### The uniaxial stress of CsSnIBr2 (P4/mmm) as a function of strain along [110] under uniaxial stress: locating a target value

For CsSnIBr2 (P4/mmm), we look for the strain along [110] under uniaxial stress that gives a uniaxial stress of 0.21 GPa, accepting a deviation of 0.04 GPa. The runs are done with GPAW at the PBEsol level. Each run must use one of the settings -2, -1, +1 and +2 %. Other settings are not available.

At -2 %, the first calculation gives -0.42 GPa. Known from physics: more stretching needs more tensile stress. With the current value too low, the search moves to -1 % and obtains -0.21 GPa. The last two runs, joined by a straight line, point to roughly +1.0 %. At +1 %, the nearest setting available, the result is 0.21 GPa. The result is within the tolerance, which completes the search. In total we made three runs.